The aim here is to find the biaxial strain in the (0001) plane at which ZrSn4S10 (P-3m1) has an in-plane stress of −1.419 GPa, give or take 0.200 GPa. Each run uses PET-OMat-S+D3(BJ) in UPET. For this, the options are -1.6, -0.8, +0.8 and +1.6 %, with nothing outside that list.

At +1.6 %, the first result is 2.169 GPa. The current value is too high. It is known that more stretching needs more tensile stress, so +0.8 % is the sensible next setting. It gives 1.168 GPa. A straight line through the last two runs reaches the target at about −1.27 %. The nearest available setting is −1.6 %, which gives −2.736 GPa. Drawing a straight line through the last two results puts the target near −0.79 %. We run the nearest available setting, −0.8 %, and get −1.373 GPa. After four runs, the target is met at −0.8 %, where the result is −1.373 GPa.